We looked for the pressure that brings the lattice parameter c of TaInSe4 (P-6m2) to 12.6178 Å, with a tolerance of 0.0300 Å, using optB88-vdW in VASP. Only the settings 0, 0.5, 1 and 2 GPa were possible for the runs.

The first run, at 0 GPa, gives 13.1492 Å.

Our current value is too high. From physics we expect that pressure usually shortens the lattice parameters. Following that, we chose 1 GPa, and it gave 12.8457 Å.

A linear estimate based on the last two runs gives about 1.75 GPa. We ran 2 GPa, as close to that as possible, and obtained 12.6083 Å.

We stopped here, since this result is within the tolerance. In total the search took three runs.